## Finding the biaxial strain in the (001) plane that gives LuAu (CsCl type) the mean nearest-neighbour distance we want

The question here is at which biaxial strain in the (001) plane the mean nearest-neighbour distance of LuAu (CsCl type) reaches 3.042 Å, within 0.002 Å. We'll answer it with PBEsol calculations in VASP. Keep in mind that the choices are -1.5, 0, +1.5 and +3 %. We can't do a run at any other setting.

First try: 0 %, which gives 3.013 Å.
So far the result is too low. The physics helps here: stretching a crystal usually moves its atoms apart. Following that, we pick +3 %, which comes out at 3.042 Å.
That lands inside the tolerance around the target of 3.042 Å, so we stop.